**AlIn3Sb2N2 (Cmm2): finding the right pressure for a target lattice parameter a**

So for AlIn3Sb2N2 (Cmm2), we're looking for the pressure where the lattice parameter a comes out at 6.734 Å, within 0.006 Å. The runs are rev-vdW-DF2, done in CP2K. The choices are 0, 1, 2 and 3 GPa. Those are the only settings we can run.

Let's begin at 0 GPa. We get 6.843 Å. The last value was too high. We know pressure usually shortens the lattice parameters. That tells us the side to search. 1 GPa is next, and it gives 6.805 Å. Draw a straight line through the last two runs. It hits the target at about 2.9 GPa. The nearest setting we can use is 3 GPa. There we get 6.731 Å. Close enough to 6.734 Å. We can stop.